At which share of Hg replaced by Pb does the density of HgSe (zinc blende) equal 8.092 g/cm³, within 0.100 g/cm³? PET-OMAD-S calculations in UPET are used to answer this. Runs are available at 0, 25, 50, 75 and 100 % and at no intermediate or further settings.

The first calculation is done at 25 % and gives 7.503 g/cm³. The result is too low. A second run at 50 % is needed to see the direction of the change and gives 7.014 g/cm³. The wrong direction was chosen in the last step, so the next setting is 0 %. It gives 8.049 g/cm³. This meets the target within the tolerance. The search stops here, with three runs made in total.